Which of these 11 crystals that contain nitrogen reaches a density of 13.7 g/cm³ (within 0.3 g/cm³)? We check one candidate after another with rev-vdW-DF2 calculations in CP2K.

We already have the mean atomic mass for each candidate, so we list it here:

\begin{tabular}{lr}
\hline
candidate & mean atomic mass (u) \\
\hline
Zr2VWN4 (Cm) & 59.2 \\
BNO4 (I-4) & 14.8 \\
Hf3N2 (R-3m) & 112.7 \\
Nb3AlGa2N8 (Pm) & 39.8 \\
HfTiN2Cl2 (P2\_1/m) & 54.2 \\
SrZrN2 (R-3m) & 51.7 \\
TaNbN2 (P-3m1) & 75.5 \\
Sc3GaN4 (Pm) & 32.6 \\
B2AsN (Pmm2) & 27.6 \\
Sn3N4 (I-43d) & 58.9 \\
Si2GeN4 (R3m) & 26.4 \\
\hline
\end{tabular}

Earlier results for crystals that contain nitrogen show that those with a higher mean atomic mass mostly have a higher density. We use that to pick the next candidate.

1. The first candidate is B2AsN, and its density comes out as 3.4 g/cm³.
2. That is too low, so we pick a crystal with a higher mean atomic mass next: Hf3N2, whose mean atomic mass is 112.7 u. It gives 13.6 g/cm³.

So this crystal matches within the tolerance, and the search stops here.